The question is at which strain along [0001] under uniaxial stress the mean nearest-neighbour distance of ThAl2 (P6/mmm) reaches 2.776 Å, within 0.001 Å. Calculations with PBEsol in VASP answer it. Runs are available only at -1.2, 0, +1.2 and +2.4 %.

At 0 %, the first run gives 2.781 Å. The value exceeds the target. With only one run the direction is unclear. At +2.4 %, the second run gives 2.776 Å. The target of 2.776 Å is reached within the tolerance. The search ends here after two runs.